# Tuning the minimum direct gap of CaH2 (Pnma) by shear strain between [001] and [100]

This experiment determines, with LDA (VWN) in FLEUR MaX-R8.1, the shear strain between [001] and [100] at which CaH2 (Pnma) has a minimum direct gap within 0.01 eV of 3.41 eV. The crystal structures had been relaxed beforehand with PBE. The available settings are limited to 0, +2.25, +4.5 and +6.75 %, and each run uses one of these.

First setting: 0 %. Result: 3.48 eV. The first run used an end setting of the range and its result was too high, so only settings on one side remain. The next is +4.5 %, which gives 3.41 eV. This is within the tolerance, and the search ends.